For Al5Ga3As8 (P3m1), the biaxial strain in the (11-20) plane giving an in-plane stress of −1.969 GPa, to within 0.400 GPa, was sought through a series of calculations with LDA in CP2K 2026.2. Calculations could be carried out only at -2.4, -1.2, +1.2 and +2.4 %.

A first calculation at +1.2 % yielded 1.851 GPa. The result up to this point was too high. Because more stretching needs more tensile stress, the setting was changed to −2.4 %. This gave −3.782 GPa. A linear estimate from the last two runs gave about −1.2 %, and the calculation was therefore made at −1.2 %, the nearest setting, yielding −1.893 GPa. This met the tolerance, and the search stopped after three runs.